# Which of the films with (11-20) faces has the wanted surface energy

Among 8 films with (11-20) faces, which one has a surface energy of 0.5 J/m² to within 0.1 J/m²? We calculate the surface energy with PET-MAD-S 1.6 in UPET, taking one candidate at a time.

The following table gives the mean nearest-neighbour distance for each candidate. All values come from earlier calculations.

```
candidate           crystal structure   film  mean nearest-neighbour distance (Å)
InCuO2(11-20)                P6_3/mmc  6.7 Å                                 1.89
NaCu4Sb2(11-20)                  R-3m  6.4 Å                                 2.56
Hf4CN3(11-20)                    R-3m  8.0 Å                                 2.18
Al2In3As2P3(11-20)                R3m  4.1 Å                                 2.40
Al2SbP(11-20)                    P3m1  4.1 Å                                 2.38
NaLiAl2S4(11-20)                 P3m1  7.7 Å                                 2.28
Al2AsP(11-20)                    P3m1  5.9 Å                                 2.35
WN(11-20)                    wurtzite  4.3 Å                                 1.95
```

Earlier results for films with (11-20) faces show that those with a larger mean nearest-neighbour distance mostly have a lower surface energy. We use this to guide the choice among the candidates. For Al2AsP(11-20), the first candidate, the calculation yields 0.9 J/m². Since the value is too high, we choose Al2In3As2P3(11-20), which has a larger mean nearest-neighbour distance of 2.40 Å. The calculation yields 0.6 J/m². This value lies within the tolerance of the target, so this crystal is the one we were looking for.